Our question: at what pressure does the band gap of O (P4_2/mnm) reach 4.75 eV, within 0.06 eV? We answer it with HISS calculations in the unnamed code. A note on structures. These were relaxed with HSE06+D3 before the calculations here. We can only run the calculation at a fixed set of settings. These are 0, 1.5, 3 and 4.5 GPa.

We begin with a run at 0 GPa. It returns 5.29 eV. We started at the extreme setting. The value was too high. So we can only move in one direction, and 1.5 GPa comes next. It gives 4.72 eV.

The result lies within the tolerance. The search is over after two runs. An interpolation between runs puts exactly 4.75 eV at roughly 1.42 GPa.